We have 8 films that contain silicon and want the one whose ionisation energy is 4.783 eV, give or take 0.100 eV. Using LDA in Quantum ESPRESSO, we compute the ionisation energy candidate by candidate. The structures used here had already been relaxed with PBEsol. Here is the band gap for each candidate, taken from earlier calculations.

```json
[
  {"candidate": "SiGe(11-20)", "crystal structure": "R-3m", "film": "7.9 Å, H-capped", "band gap (eV)": 1.1},
  {"candidate": "SrCaSi(010)", "crystal structure": "Pnma", "film": "9.8 Å", "band gap (eV)": 0.3},
  {"candidate": "SiGe2(11-20)", "crystal structure": "P3m1", "film": "7.9 Å, H-capped", "band gap (eV)": 1.1},
  {"candidate": "SiGe3H(010)", "crystal structure": "–", "film": "13 Å, H-capped, H at the surface", "band gap (eV)": 0.2},
  {"candidate": "AlGaSi2O7(001)", "crystal structure": "–", "film": "9 Å, Ga at the surface", "band gap (eV)": 4.0},
  {"candidate": "SiO2(100)", "crystal structure": "rutile", "film": "6.3 Å", "band gap (eV)": 4.5},
  {"candidate": "Si3N4(0001)", "crystal structure": "P6_3/m", "film": "5.8 Å", "band gap (eV)": 2.3},
  {"candidate": "Si5Sn(11-20)", "crystal structure": "P3m1", "film": "7.9 Å, H-capped", "band gap (eV)": 1.1}
]
```

The choice is guided by earlier results for films that contain silicon, in which those with a larger band gap mostly have a higher ionisation energy.

1. We begin with SiO2(100), which gives 9.020 eV.
2. Above the target, so we choose SiGe(11-20), whose band gap of 1.1 eV is smaller, and obtain 4.713 eV.

That matches 4.783 eV within the tolerance, so this crystal is our answer.